Question: which of 10 crystals of space group P4/mmm has a Debye temperature of 234.0 K, within 20.0 K? We calculate the Debye temperature with PET-MAD-S 1.6 in UPET 0.3.1, one candidate at a time. From earlier calculations, the mean nearest-neighbour distance of each candidate is already known:

| candidate | mean nearest-neighbour distance (Å) |
|---|---|
| CsNaF2 | 2.794 |
| NbCu2Ir | 2.619 |
| Y2Sc5GaN8 | 2.219 |
| ScInN2 | 2.286 |
| ZnSnTe2 | 3.030 |
| TiMo3 | 2.727 |
| TaVRu2 | 2.618 |
| CaHgF4 | 2.373 |
| InAu2Pd | 2.848 |
| HgSnTeS | 2.848 |

In earlier results for crystals of space group P4/mmm, mean nearest-neighbour distance and Debye temperature mostly move in opposite directions: a larger mean nearest-neighbour distance, a lower Debye temperature. That tells us where to look.

1. First candidate: HgSnTeS. Its Debye temperature comes out at 190.6 K.
2. Too low. So next a crystal with a smaller mean nearest-neighbour distance: CsNaF2, whose mean nearest-neighbour distance is 2.794 Å. It gives 230.2 K.

This is the crystal that was sought, with a value matching 234.0 K.